There are 14 crystals of space group Imm2 to choose from. The aim is a volume per atom of 11.7 Å³, within 0.6 Å³. Candidates are calculated one after the other with r2SCAN in VASP 6.6.1. We know the mean atomic mass of each candidate in advance. The table shows these values.

| candidate | mean atomic mass (u) |
|---|---|
| Si5GeC4 | 26.1 |
| Co3PdRuSi10 | 44.3 |
| Cd5Te2Se2S | 100.7 |
| Si3Ge2 | 45.9 |
| Si5Sn | 43.2 |
| Al2GaBi2P | 95.4 |
| Cu2SnS3 | 57.0 |
| CoIrRuSi6 | 57.9 |
| ZrHfTi2NbN5 | 52.8 |
| Al3SbAsP | 51.4 |
| Al2SeS2 | 39.4 |
| Zn5Te4Se | 91.6 |
| Sc2GeTe2Se2 | 82.2 |
| Si3Ge5Pb2 | 86.2 |

We use a rule from earlier results for crystals of space group Imm2. In these crystals, the volume per atom mostly rises with the mean atomic mass. So a higher mean atomic mass points to a larger volume per atom.

The first candidate is CoIrRuSi6. Its volume per atom comes out at 14.0 Å³.

Since the result is too high, the next candidate has a lower mean atomic mass. It is Al3SbAsP, whose mean atomic mass is 51.4 u. The calculation gives 24.1 Å³.

Against the rule of thumb, Al3SbAsP moved the value away from the target. The mean atomic mass is therefore not the only thing that matters. The search proceeds. Since the result is too high, the next candidate has a lower mean atomic mass. It is Si5GeC4, whose mean atomic mass is 26.1 u. The calculation gives 11.9 Å³.

The result lies within the tolerance. So this is the crystal sought.